**Screening crystals that contain titanium for a given longitudinal speed of sound**

I search 9 crystals that contain titanium for a longitudinal speed of sound of 8.16 km/s ± 0.10 km/s, calculating one candidate after another with PET-OMat-S in UPET. The table shows the mean atomic mass, which is known for all candidates.

```json
[
  {"candidate": "ZrTi3Nb2N6 (P4/mmm)", "mean atomic mass (u)": 42},
  {"candidate": "TiCrN2 (Imma)", "mean atomic mass (u)": 32},
  {"candidate": "TiCo (CsCl type)", "mean atomic mass (u)": 53},
  {"candidate": "TiNbCo2 (P4/mmm)", "mean atomic mass (u)": 65},
  {"candidate": "TiNbN2 (P2/m)", "mean atomic mass (u)": 42},
  {"candidate": "TiGaNiRu (P4mm)", "mean atomic mass (u)": 69},
  {"candidate": "TiMn2Ga5 (I4/mmm)", "mean atomic mass (u)": 63},
  {"candidate": "TiW5N6 (C2/m)", "mean atomic mass (u)": 88},
  {"candidate": "Ti2Ni3S2 (R-3m)", "mean atomic mass (u)": 48}
]
```

Within crystals that contain titanium, earlier results link a higher mean atomic mass to a lower longitudinal speed of sound in most cases. I let this steer the search.

The first candidate is TiMn2Ga5, and its longitudinal speed of sound comes out as 5.09 km/s. Since the value falls short, I move to a lower mean atomic mass and choose TiCrN2 (32 u). The result is 8.07 km/s. The result is close enough to 8.16 km/s. I take this crystal as the answer.